### Which shear strain ε_xy gives the wanted energy above the undeformed crystal for BeS (zinc blende)

This search looks for the shear strain ε_xy that gives BeS (zinc blende) an energy above the undeformed crystal of 1.1 meV/atom. The tolerance is 0.2 meV/atom. Each run uses LDA in the unnamed plane-wave code. Only +0.29, +0.57, +0.86, +1.14, +1.43, +1.71 and +2 % can be used. Other settings are not available for runs.

The search starts at +1.14 %. The result is 1.9 meV/atom.

The value so far is too high. It is known that the energy rises as the crystal is deformed further. The next setting is therefore +0.86 %. It gives 1.1 meV/atom.

The result meets the target of 1.1 meV/atom within the tolerance. The search stops after two runs.